This section searches 10 crystals that contain strontium for a band gap of 3.99 eV, with a tolerance of 0.20 eV. The band gap of each candidate is computed in turn with Quantum ESPRESSO 7.5 at the rSCAN level. Before the calculations, the structures were relaxed using PBE.

The following table gives the known mean atomic mass of every candidate.

| candidate | structure | mean atomic mass (u) |
|---|---|---|
| Sr2ZrHfO6 | I4/m | 54.1 |
| SrS | rock salt | 59.8 |
| Ba3SrS4 | Pm-3m | 78.5 |
| BaSrNb2O6 | P4/mmm | 50.7 |
| CsSrICl2 | P4mm | 83.7 |
| Ba3SrMn4O12 | P-3m1 | 45.6 |
| Sr2HfTiO6 | Fm-3m | 49.8 |
| BaSrHfTiO6 | F-43m | 54.7 |
| SrCuOF | P4/nmm | 46.5 |
| SrCa2MgSi2 | Pmc2_1 | 41.4 |

For crystals that contain strontium, earlier results indicate that the band gap is mostly larger when the mean atomic mass is higher. This rule guided the next choice.

The search begins with SrCa2MgSi2, which gives 0.35 eV. The result is too low, so a crystal with a higher mean atomic mass is chosen next: Ba3SrS4, with 78.5 u. It gives 2.65 eV. Because the result is too low, CsSrICl2 is calculated next, as its mean atomic mass of 83.7 u is higher. It gives 4.93 eV. Based on the results and the rule used to guide the search, the crystal sought should have a mean atomic mass between 78.5 u and 83.7 u. None of the remaining candidates falls within these limits, so the search was stopped. The nearest value came from CsSrICl2 (4.93 eV).